**A hunt through bismuth-doped crystals for a given change in volume per atom**

We look among 13 bismuth-doped crystals for a change in volume per atom of 2.74 %, within 0.30 %. The change in volume per atom is computed for a single candidate at a time, using r2SCAN in the unnamed code.

Past calculations have worked out the distance to the site's neighbours for each of these crystals. The table below collects them.

```
candidate     crystal structure                      defect  mean distance to neighbours (Å)
CdHg4Te5                  I-4m2  Bi-doped, cell of 30 atoms                           3.0482
ZrTiPd2Si4                   Pm  Bi-doped, cell of 32 atoms                           2.8156
Y4Te4SeS                   Imm2  Bi-doped, cell of 30 atoms                           3.2025
Sn3PbTe4                   Cmmm  Bi-doped, cell of 32 atoms                           3.1790
SrTiO3                     Amm2  Bi-doped, cell of 30 atoms                           2.1426
Mg2InAgS4                 I-42m  Bi-doped, cell of 40 atoms                           2.7748
ZnInAsTe                    R3m  Bi-doped, cell of 28 atoms                           2.7126
GeNi2O4                  spinel  Bi-doped, cell of 28 atoms                           2.2953
ThRu2Ge2                 I4/mmm  Bi-doped, cell of 25 atoms                           2.6738
ScVO4                    I4_1/a  Bi-doped, cell of 24 atoms                           1.9989
SrSiO3         cubic perovskite  Bi-doped, cell of 40 atoms                           2.3260
Si2Ge3Sn                   P3m1  Bi-doped, cell of 24 atoms                           2.7119
Zn2CdHgSe2S2                 Pm  Bi-doped, cell of 32 atoms                           2.7742
```

Earlier results for bismuth-doped crystals show a pattern. Those with a larger distance to the site's neighbours mostly have a smaller change in volume per atom. This guides the choice of the next candidate.

First up is Bi-doped Zn2CdHgSe2S2, with a change in volume per atom of 1.38 %. Too low. Bi-doped Si2Ge3Sn has a smaller distance to the site's neighbours, namely 2.7119 Å, so it comes next. It gives 1.46 %. That is too low. So the next crystal should have a smaller distance to the site's neighbours. We pick Bi-doped SrSiO3, with 2.3260 Å. It gives 18.70 %. A linear estimate points to a distance to the site's neighbours near 2.6832 Å. The nearest remaining candidate is Bi-doped ThRu2Ge2, with 2.6738 Å. Its result is 2.75 %. That is close enough to 2.74 %. The search among the crystals ends here.